The search seeks, among 11 crystals that contain calcium, one with a band gap of 4.23 eV to within 0.20 eV, calculating each candidate in turn with PBE+D3(BJ) in VASP.

For each candidate, the formation energy from earlier calculations is as follows.

| candidate | formation energy (eV/atom) |
|---|---|
| Sr2CaFe2Sb2O8 (I4/mmm) | −1.873 |
| Ca4SbI5 (I4/mmm) | −1.639 |
| CaPbF4 (P4/nmm) | −2.994 |
| CaGeF4 (P4/nmm) | −2.954 |
| Ca3Ga2Cl2O5 (I4/mmm) | −2.460 |
| CaPbPI (Pmm2) | −0.667 |
| CaTe3N (R-3) | −0.143 |
| Ca2H2BrCl (P4mm) | −1.579 |
| CaLi2ZrO4 (P-3m1) | −2.612 |
| CaHgCl4 (P-4m2) | −1.543 |
| CaMgBr2Cl2 (Cm) | −2.117 |

For crystals that contain calcium, earlier results indicate that the band gap mostly falls as the formation energy rises: a higher formation energy usually means a smaller band gap. This informs the selection.

For CaLi2ZrO4, the first candidate, the band gap comes out as 0.36 eV. Since the value is too low, CaPbF4 follows, with its lower formation energy of −2.994 eV/atom. The result is 4.21 eV. This meets the target of 4.23 eV within the tolerance, so the crystal is the one looked for.